## HfCo2 (cubic Laves): pressure for a specified density

Task: find the pressure at which the density of HfCo2 (cubic Laves) reaches 13.590 g/cm³, within 0.030 g/cm³. Calculations with LDA in VASP answer this. Permitted settings for the runs are 0, 3, 6, 9 and 12 GPa. Intermediate values are not available.

A first calculation at 0 GPa yields 13.106 g/cm³. The current value is too low, and pressure raises the density. The search therefore moves to 6 GPa. The result there is 13.426 g/cm³. A straight line through the last two runs reaches the target near 9.1 GPa. The nearest available setting, 9 GPa, gives 13.577 g/cm³. This is close enough to 13.590 g/cm³. The search is complete.